Which of 12 crystals that contain arsenic has a volume per atom of 25.321 Å³, within 0.200 Å³? We calculated the volume per atom for one candidate at a time with PET-MAD-S 1.6+D3(BJ) in UPET. Each candidate's mean atomic mass, already known, is given below.

```
candidate   structure  mean atomic mass (u)
AlBAs2            R3m                  46.9
In3AsP2            Cm                  80.2
Y4As2S3         P-6m2                  66.8
Ga2InSbAs2       P3m1                  87.6
CdSiAs2         I-42d                  72.6
MgSiAs2         I-42d                  50.6
SbAsS3         Pmn2_1                  58.6
GaIn2As2P       P-4m2                  80.0
Al6SbAsP4          Cm                  40.2
AlGaIn4As6         Cm                  83.8
Ga3In2As5         R3m                  81.3
GaAlAs2          P3m1                  61.6
```

The choice is guided by earlier results for crystals that contain arsenic: in these, a higher mean atomic mass usually comes with a larger volume per atom. First up is CdSiAs2: its volume per atom comes out at 23.565 Å³. Below the target, hence a higher mean atomic mass: AlGaIn4As6, with 83.8 u, gives 26.032 Å³. The last two results, taken on a straight line, point to a mean atomic mass near 80.6 u. Next is In3AsP2, closest at 80.2 u. It gives 26.221 Å³. The result for In3AsP2 moved away from the target, against the rule of thumb, so the mean atomic mass is not all that counts. The search continues. To bring the result down, a crystal with a lower mean atomic mass is chosen, namely GaIn2As2P at 80.0 u, and it yields 25.178 Å³. So this is the one, and the search is complete after four runs.